### Matching a desired ionisation energy across films that contain aluminium

Calculations with GPAW 26.7.0 at the HSE06@PBE level are applied to 11 films that contain aluminium, one at a time, to find a crystal whose ionisation energy is 5.52 eV within 0.08 eV. The geometries entering these calculations stem from an earlier relaxation with PBEsol. Previous calculations have established the band gap for each candidate, and the table that follows gathers these results.

| candidate | crystal structure | film | band gap (eV) |
|---|---|---|---|
| AlGa2N3(11-20) | P3m1 | 4.7 Å | 2.57 |
| Al3InAs4(010) | Cm | 6.1 Å | 0.92 |
| Al3In3SbAs3P2(10-10) | P31m | 18.6 Å | 1.65 |
| Al2InAs3(100) | I-4m2 | 8.2 Å | 1.67 |
| AlBAsN(11-20) | R3m | 8.1 Å | 1.34 |
| AlGaIn2O6(11-20) | R-3 | 7.9 Å | 2.94 |
| La2AlGaO6(100) | I4/m | 10.8 Å | 4.98 |
| Al5AsP4(100) | I-4 | 17.4 Å | 1.15 |
| AlGa4As5(100) | Imm2 | 8.1 Å | 1.64 |
| Al6SeC3S2(10-10) | – | 10 Å, Al at the surface | 2.42 |
| Al3In2AsP4(100) | Imm2 | 4.0 Å | 2.74 |

The choice of candidates was guided by earlier results for films that contain aluminium, in which a larger band gap is mostly accompanied by a higher ionisation energy.

1. The search starts with AlGa2N3(11-20), for which the calculation gives 6.34 eV.
2. As the result exceeds the target, the search turns to a crystal with a smaller band gap, namely AlGa4As5(100) (1.64 eV), and obtains 5.41 eV.
3. A straight line through the last two points indicates a band gap of about 1.75 eV, and Al2InAs3(100), whose band gap of 1.67 eV is the nearest among the rest, returns 5.52 eV.

This crystal is therefore the one that was sought, and the search ended there.